Search for the strain along [010] under uniaxial stress that gives Si3Ge2 (C2/m) the wanted band gap

Here the question is at what strain along [010] under uniaxial stress the band gap of Si3Ge2 (C2/m) comes to 0.706 eV within 0.010 eV, and it is answered by G0W0@PBE calculations run in VASP. Prior to computing the properties, each structure was relaxed with PBE. Runs are restricted to -3, -2, -1 and 0 %.

The first run, at 0 %, gives 0.915 eV. Here the opening run sat at a limit of the range and came out too high. The search therefore turns to the remaining side, where −2 % gives 0.843 eV. Since the previous step helped but fell short, −3 % is tried next and gives 0.704 eV. At −3 %, the value of 0.704 eV agrees with 0.706 eV within the tolerance.